The share of Si replaced by Sn is sought at which SiC (zinc blende) has a Young's modulus of 452.81 GPa (tolerance 10.00 GPa). Runs are done with LDA in GPAW. The available settings are limited to 0, 25, 50, 75 and 100 %, and no runs are possible in between.

A first run at 75 % gives a value of 264.41 GPa. Below target. A run at 25 % is added to determine the direction and returns 368.03 GPa.

The last step went the right way but not far enough. The next run, at 0 %, gives 451.16 GPa. The search ends here, since the result is close enough to the target. Total: three runs.